Finding the biaxial strain in the (100) plane at which ZrSnPb2O6 (P4mm) reaches a target minimum direct gap

The aim is to find the biaxial strain in the (100) plane at which the minimum direct gap of ZrSnPb2O6 (P4mm) equals 2.53 eV to within 0.01 eV. I use PBEsol calculations carried out with Quantum ESPRESSO 7.5. For this question I was limited to -2.25, -1.5, -0.75 and 0 %.

A first calculation at 0 % results in 2.60 eV. I began at an extreme of the setting range and obtained a value above the target. That left settings on one side only, and I continued with -0.75 %, which yielded 2.57 eV. The last two runs, joined by a straight line, put the target at roughly -1.75 %. At -1.5 %, the nearest available setting, I find 2.53 eV. This is close enough to 2.53 eV to meet the tolerance, and I stopped there.